# Dependence of the lattice parameter a of SrF2 (fluorite) on pressure

At what pressure does the lattice parameter a of SrF2 (fluorite) reach 5.566 Å within 0.020 Å? Runs with PET-OMAD-S in UPET settle this. Calculations are available only at 0, 5, 10, 15 and 20 GPa, so the answer must be chosen from these settings.

The search begins at 0 GPa with a value of 5.757 Å. The value so far is too high. Since pressure usually shortens the lattice parameters, the next run uses 5 GPa, which gives 5.642 Å. A straight line through the two latest results gives about 8.3 GPa for the target. The nearest available setting, 10 GPa, yields 5.553 Å. The target of 5.566 Å is thereby reached within the tolerance, after three runs in total.